Finding the biaxial strain in the (100) plane that gives BiO2 (C2/c) a chosen in-plane stress

For BiO2 (C2/c), we look for the biaxial strain in the (100) plane at which the in-plane stress equals -5.47 GPa within 0.50 GPa. Each run uses PBEsol in VASP. The setting must come from the list -3, -1.5, +1.5 and +3 %, as these are the only values at which a run is possible.

The first run, at -1.5 %, gives -2.62 GPa. So far the value is too high. Given that more stretching needs more tensile stress, the search turns to -3 %, where the calculation yields -5.39 GPa. This meets the target -5.47 GPa within the tolerance and ends the search after two runs.